For LiGa4Fe6 (R-3m) I looked for the biaxial strain in the (0001) plane that gives a mean nearest-neighbour distance of 2.4214 Å, accepting a deviation of up to 0.0020 Å. The calculations were done with PBEsol in GPAW. The settings open to me are -4.5, -3, -1.5 and 0 %. Nothing in between can be run.

My first setting was -1.5 %, which gives 2.4162 Å.

It is known that stretching a crystal usually moves its atoms apart. The value I have is too low, so I stepped to 0 % on the appropriate side and obtained 2.4277 Å. I have to report that none of the settings fits. -1.5 % and 0 % are neighbours and bracket 2.4214 Å, but both are outside tolerance. Of the two, -1.5 % is closer at 2.4162 Å. A linear estimate between them gives about -0.8 %.